For MoTeS (R3m), which biaxial strain in the (0001) plane brings the volume per atom to 22.23 Å³, give or take 0.08 Å³? We find out by running PBE+rVV10L in VASP. Keep in mind that the runs are limited to -3, -1.5, 0, +1.5 and +3 %.

We start at 0 % and get 21.42 Å³.
The current value is too low. From physics, stretching a crystal usually gives it more volume, so the search moves on to +3 %. The result is 22.25 Å³.
This lands close enough to 22.23 Å³, and we stop.